From a set of 14 crystals of four elements, a crystal with a band gap of 1.59 eV, allowing a deviation of 0.20 eV, is to be found. Each candidate is calculated individually in VASP at the mBJ level. Relaxed structures from PBEsol served as input for the calculations reported here. Before the search, the mean atomic mass of each candidate is already available, as shown in the following table.

| candidate | structure | mean atomic mass (u) |
|---|---|---|
| Sr2NbBiO6 | Pmm2 | 57 |
| CdPbSeS | R3m | 108 |
| Li2MgGeO4 | C2/m | 22 |
| Zr2HfGeO8 | I-4 | 47 |
| Li2NbBiO6 | R-3 | 41 |
| Na2Sb2TeSe3 | Pm | 82 |
| SiGeSn6O16 | Immm | 45 |
| Rb2MgZnF6 | P4/mmm | 37 |
| TiSnPb2O6 | I4mm | 68 |
| ZnSi2SnO7 | C2 | 32 |
| YSc3InN5 | Cm | 41 |
| KLaTi2O6 | Fm-3m | 37 |
| AlGaSbP | Pmm2 | 62 |
| BeGeAsP | I2_12_12_1 | 47 |

Earlier results for crystals of four elements show that those with a higher mean atomic mass mostly have a smaller band gap. This is used to guide the choice of candidates.

The first candidate is AlGaSbP, for which a band gap of 0.97 eV is obtained. The last result falls short of the target. A candidate with a lower mean atomic mass is therefore calculated: Sr2NbBiO6 (57 u), which yields 1.59 eV. With this result inside the tolerance, the crystal is identified as the one sought, after two runs.